**Biaxial strain in the (001) plane as a control on the minimum optical phonon frequency of Al2InN3 (I-4m2)**

This section traces a search for the biaxial strain in the (001) plane at which the minimum optical phonon frequency of Al2InN3 (I-4m2) equals 139.92 cm⁻¹, within 0.80 cm⁻¹, based on PBEsol calculations performed in Quantum ESPRESSO 7.5. Calculations are available only at the following settings: -4.5, -3, -1.5 and 0 %.

The search opens with a run at 0 %, which gives 156.16 cm⁻¹. Starting from an end setting, the search obtained a value above the target, so only settings on the opposite side remain under consideration. Of these, -1.5 % is taken next and gives 151.32 cm⁻¹. Fitting a straight line to the last two results gives an estimate of about -5.0 %. The nearest available choice is -4.5 %, where the calculation returns 140.48 cm⁻¹. That result is close enough to the target, so no further runs are needed. In total the search took three runs.